I looked for a crystal among 10 crystals that contain zinc whose minimum direct gap is 1.181 eV, allowing 0.060 eV either way, using LDA in Quantum ESPRESSO 7.5 on one candidate at a time. Below are the candidates with their known mean atomic mass.

| candidate | structure | mean atomic mass (u) |
|---|---|---|
| Zn5TeSe4 | R3m | 77.0 |
| ZnGeN2 | Pna2_1 | 41.5 |
| Zn4Te3Se | P-43m | 90.4 |
| MgZn4PbS6 | R3m | 57.1 |
| Mg3ZnS4 | P4/mmm | 33.3 |
| ZnO | wurtzite | 40.7 |
| Ca5ZnO6 | P-3m1 | 30.1 |
| Zn6Te2SeS3 | P3m1 | 68.6 |
| Zn4SeS3 | P3m1 | 54.6 |
| MgZn2O3 | Cmc2_1 | 33.8 |

The choice is guided by earlier results for crystals that contain zinc, where a higher mean atomic mass has mostly come with a smaller minimum direct gap.

The first candidate is Zn6Te2SeS3, and its minimum direct gap comes out as 0.289 eV. To bring the value up I go to a lower mean atomic mass: Zn4SeS3 at 54.6 u gives 1.589 eV. The last two results define a straight line that reaches the target at a mean atomic mass of about 59.0 u. Of the candidates not yet calculated, MgZn4PbS6 (57.1 u) is closest, and its result is 1.170 eV. The result is close enough to 1.181 eV, which makes this the crystal I was after.